### On the pressure required for a given volume per atom of B2PN (P-6m2)

At what pressure does the volume per atom of B2PN (P-6m2) reach 11.888 Å³, to within 0.050 Å³? This question is addressed here by calculations with GFN1-xTB in tblite 0.8.0. The set of settings at which calculations were possible is limited to 0, 1, 2 and 3 GPa.

Calculated at 0 GPa, the value is 12.960 Å³. At this stage the result is too high. It is known that pressure lowers the volume per atom, and the search therefore moves to 2 GPa. This setting gives 12.132 Å³.

The last two results, joined by a straight line, indicate a setting of about 2.6 GPa. The next run uses the closest available value, 3 GPa, and gives 11.868 Å³. The target is thus reached within the tolerance, and the search ends here.